The question here is at which biaxial strain in the (0001) plane the density of GaIn3TeSe3 (P3m1) reaches 5.652 g/cm³, within 0.020 g/cm³. We answer it with PBE+D3(BJ) calculations in VASP. The available settings are limited to -2.4, -1.2, 0, +1.2 and +2.4 %.

At -1.2 %, the first calculation yields 5.549 g/cm³.
Our current value is too low, and stretching a crystal usually lowers its density. The search therefore moves to -2.4 %, which gives 5.648 g/cm³.
The result is close enough to the target, so we are done after two runs.